This section describes a search among 13 crystals that contain nitrogen for a band gap of 4.3 eV (tolerance 0.2 eV). Candidates were calculated sequentially with rVV10 in the unnamed code.

Earlier calculations provide the mean nearest-neighbour distance for every candidate. These values are collected in the following table.

```
candidate	structure	mean nearest-neighbour distance (Å)
GaInBN3	Amm2	1.70
ScBN2	Cm	1.72
ScB2N3	Fmm2	1.56
H4CN2O	Pnma	1.09
InBN2	Amm2	1.66
HgH4C3I2N	P-1	1.58
AlBN2	Pmm2	1.54
Al5InAsN5	P3m1	1.95
BN	Fmm2	1.45
H15C7N2ClO4	P1	1.16
InBN2	Pmma	1.61
B2SbN	C2/m	1.71
InB3N4	Imm2	1.53
```

Among crystals that contain nitrogen, a larger mean nearest-neighbour distance has in earlier results mostly gone with a smaller band gap. The selection of candidates was guided accordingly.

The calculation for B2SbN, the first candidate, gives 0.0 eV.

This is too low, so a crystal with a smaller mean nearest-neighbour distance was chosen next: H15C7N2ClO4, with a mean nearest-neighbour distance of 1.16 Å. It gives 4.4 eV.

This crystal meets the requirement, and no further candidates were examined.